Out of 12 crystals of space group Fmm2, which one has a formation energy of −0.867 eV/atom, to within 0.060 eV/atom? I calculated the candidates one by one with PBE+D3(BJ) in VASP.

Earlier calculations give the volume per atom for every candidate, listed below.

\begin{tabular}{lr}
\hline
candidate & volume per atom (Å³) \\
\hline
Cu2WSe2S2 & 21.607 \\
Cu2PbP2Cl2 & 22.035 \\
Cu2SiP2Cl2 & 20.942 \\
InB6Sb7 & 22.574 \\
InB6N7 & 9.887 \\
AlB6AsN6 & 10.764 \\
AlB7N8 & 9.425 \\
BP & 15.849 \\
AlB6P7 & 16.336 \\
ScB6N7 & 9.285 \\
AlB7As8 & 18.358 \\
Zr2TiSnN4Cl4 & 18.921 \\
\hline
\end{tabular}

Among crystals of space group Fmm2, the earlier results show a trend: a larger volume per atom mostly comes with a higher formation energy. This tells us where to look.

The first candidate is Cu2PbP2Cl2, with a formation energy of −0.210 eV/atom. Too high, so the next choice is AlB6P7, whose volume per atom is smaller at 16.336 Å³. The result is 0.092 eV/atom. Against the trend, AlB6P7 ends up further from the target. That means the volume per atom does not account for everything. Since the result is too high, I moved to a crystal with a smaller volume per atom, namely ScB6N7 (9.285 Å³), which gives −1.076 eV/atom. Fitting a straight line to the last two results suggests a volume per atom of about 10.547 Å³. Among the remaining candidates, AlB6AsN6 (10.764 Å³) is nearest, and it gives −0.686 eV/atom. Drawing a straight line through the last two points, the target corresponds to a volume per atom near 10.078 Å³. The nearest remaining crystal is InB6N7 (9.887 Å³), which gives −0.849 eV/atom. That is within tolerance, so this crystal is the answer to the search.